Task: find the biaxial strain in the (0001) plane at which Sc2GaInO6 (R3) has a density of 5.120 g/cm³ ± 0.004 g/cm³, using MACE-MPA-0 in MACE 0.3.16. No setting other than 0, +0.5, +1 and +1.5 % can be run.

A first calculation at 0 % yields 5.208 g/cm³.

The current result is too high. Because stretching a crystal usually lowers its density, the step goes to +0.5 %. It gives 5.178 g/cm³.

A linear estimate based on the last two runs gives about +1.47 %. The closest setting available is +1.5 %, with 5.118 g/cm³.

The result is close enough to 5.120 g/cm³, and the search ends here.